Using PBEsol in VASP, candidates from 15 crystals of four elements are calculated in turn to find a formation energy of -0.726 eV/atom, within 0.100 eV/atom. Mean nearest-neighbour distance of each candidate, from earlier calculations:

| candidate | mean nearest-neighbour distance (Å) |
|---|---|
| GaIn4B3Sb8 (P3m1) | 2.47 |
| KNaVF6 (F-43m) | 2.01 |
| Sc2Ga3In3O12 (R3) | 2.01 |
| ZrHfRu4Si4 (P4/mmm) | 2.48 |
| Ba2TaAlO6 (P4/mmm) | 2.13 |
| Y2ScGaN4 (R-3m) | 2.28 |
| TiMnZnPb (Pmm2) | 2.65 |
| YTaSi2O8 (I-4m2) | 1.72 |
| Li2BiSbO6 (P4/m) | 2.07 |
| Ca3Zr3In2N2 (P-4m2) | 2.47 |
| Zn3Hg3Te5Se (P3m1) | 2.66 |
| Si3Ge3Pb2C2 (R3m) | 2.21 |
| Al5AsP2N2 (I-4m2) | 2.13 |
| K2TaNbO6 (Pm) | 2.11 |
| In2CuAg3Au2 (Pmm2) | 2.78 |

For crystals of four elements, earlier calculations found a higher formation energy mostly where the mean nearest-neighbour distance is larger. The next candidate is picked on that basis. First candidate: KNaVF6, with a formation energy of -2.911 eV/atom. That is below the target, so the next candidate should have a larger mean nearest-neighbour distance: ZrHfRu4Si4, whose mean nearest-neighbour distance is 2.48 Å. It gives -0.785 eV/atom. That matches the target of -0.726 eV/atom within the tolerance. Search done after two runs.